# Screening crystals that contain tungsten by volume per atom

We searched 12 crystals that contain tungsten for a volume per atom of 17.2 Å³ (tolerance 0.3 Å³), calculating one candidate after another with SevenNet-0 in SevenNet 0.13.0.

Each candidate's mean atomic mass, already known, is given below.

```
candidate,mean atomic mass (u)
TaW2Mo (F-43m),161
WMoO6 (P2_1),47
HfTi2WO8 (Pm),49
CuIrWMo (Pmm2),134
WBi2O6 (Aea2),78
Zr3WSi2Ge2 (Pm),82
WO3 (P2_1/c),58
Al2WMo3 (P2/m),88
Al2W (P6_222),79
CoWB (Pnma),85
TaNbW2 (F-43m),160
Nb2CrWN4 (P-3m1),60
```

Among earlier results for crystals that contain tungsten, those with a higher mean atomic mass mostly have a larger volume per atom, which guides the choice here. For HfTi2WO8, the first candidate, the volume per atom is 11.6 Å³. The value is too low, so the next candidate, TaNbW2, has a higher mean atomic mass (160 u). It yields 17.1 Å³. This meets the target of 17.2 Å³, so it is the crystal in question.